## Picking a crystal from the crystals that contain magnesium by its formation energy

Using r2SCAN in VASP, I compute the formation energy of one candidate after another among 14 crystals that contain magnesium until one is at -2.97 eV/atom to within 0.09 eV/atom. I list the known mean atomic mass of every candidate here:

| candidate | structure | mean atomic mass (u) |
|---|---|---|
| MgSb2C2 | P-3m1 | 58.37 |
| Mg2Hg3Te4Se | Imm2 | 123.98 |
| Mg2Ti3GaO8 | R-3m | 27.85 |
| MgZn2 | cubic Laves | 51.69 |
| Y2Mg3Ag5 | Amm2 | 79.01 |
| Mg2AlAgS4 | Aem2 | 38.96 |
| MgCd3Cu8 | P-4m2 | 72.49 |
| CaMg2AsN | P4/mmm | 35.52 |
| MgHgSe2 | P3m1 | 95.71 |
| CsMgCl3 | R-3m | 52.71 |
| MgCo6Sn6 | P6/mmm | 83.86 |
| MgZn4S5 | I-4 | 44.61 |
| Mg3AsP | Cmme | 35.76 |
| MgNi4S6 | R-3 | 41.04 |

Among crystals that contain magnesium, a higher mean atomic mass has mostly gone with a higher formation energy in earlier results, so I let that guide the choice.

I started with MgNi4S6 and got -0.53 eV/atom. Too high. I moved to Mg2Ti3GaO8, whose mean atomic mass is lower (27.85 u), and got -2.93 eV/atom. This is within tolerance, so the search ends here after two runs.